Find, among 12 crystals with the Heusler structure, one with an elastic constant C44 of 46.06 GPa within 4.00 GPa. Each candidate is calculated in turn with MACE-MPA-0 in MACE 0.3.16.

Start from volume per atom, known for each candidate from earlier calculations.

| candidate | volume per atom (Å³) |
|---|---|
| Ca2NdIn | 31.22 |
| FeNi2Ir | 12.46 |
| VMn2Al | 12.17 |
| GaCoRe2 | 13.63 |
| Li2CuSb | 16.00 |
| MgCdAg2 | 18.88 |
| LiAl2Co | 12.42 |
| Ni2AuSn | 14.78 |
| MgInNi2 | 14.84 |
| HfRu2Sn | 16.44 |
| CsNa2As | 28.65 |
| MnRu2Sn | 15.26 |

Earlier results for crystals with the Heusler structure show that a larger volume per atom mostly goes with a lower elastic constant C44. This guides the choice.

1. We start with VMn2Al: 97.19 GPa.
2. The result is above the target, so we move to a larger volume per atom and take MgCdAg2, at 18.88 Å³. Result: 42.87 GPa.

This crystal meets the tolerance and ends the search.